This protocol describes a search through 10 crystals of space group P6/mmm for a volume per atom of 17.4 Å³, within 0.8 Å³. The candidates are calculated one by one with the unnamed plane-wave code at the PBEsol level. The table below lists the mean atomic mass of each candidate, which is already known.

```
candidate  mean atomic mass (u)
Te                       127.60
AlB2                      16.20
CoSi                      43.51
YRu3Si2                   74.71
Lu                       174.97
Ga                        69.72
Be                         9.01
Ni                        58.69
Au                       196.97
Sc                        44.96
```

Among crystals of space group P6/mmm, a higher mean atomic mass mostly goes with a larger volume per atom, as earlier results show. We use this to choose which candidate to calculate.

1. We begin with Te. Result: 27.5 Å³.
2. The result is above the target. We therefore choose a candidate with a lower mean atomic mass, namely CoSi (43.51 u), and obtain 12.2 Å³.
3. From a linear estimate through the two most recent results, the target should lie at a mean atomic mass of about 72.09 u. The next candidate is Ga, with 69.72 u, and it gives 18.1 Å³.

This crystal is therefore the one we were looking for, and the search ends after three runs.